Among 10 crystals that contain aluminium, we seek one whose shear modulus is 22.7 GPa within 2.0 GPa, calculating candidates one by one with SevenNet-l3i5+D3(BJ) in SevenNet 0.13.0. Previous calculations provide the mean nearest-neighbour distance for all of the candidates. These values are given below.

```
candidate,structure,mean nearest-neighbour distance (Å)
Al2CO,F-43m,1.899
Al4GaAs4P,I-4,2.407
La4Lu2ScAlO12,Cm,2.126
Al2GaInSbAs3,Cm,2.513
Y2ScAlN4,P-42m,2.053
YAl3O6,R3,1.911
YAlN2,P3m1,1.978
AlAs,zinc blende,2.455
AlIn3Sb2P2,R3m,2.612
Zn2AlAgS2O2,Fmm2,2.045
```

Earlier results for crystals that contain aluminium show that those with a larger mean nearest-neighbour distance mostly have a lower shear modulus, and this guides the choice of candidate.

1. The first candidate is Al4GaAs4P, whose shear modulus comes out at 31.2 GPa.
2. The value lies above the target, and Al2GaInSbAs3, whose mean nearest-neighbour distance of 2.513 Å is larger, is tried next. The result is 24.5 GPa.

This crystal therefore meets the requirement, and the search is complete.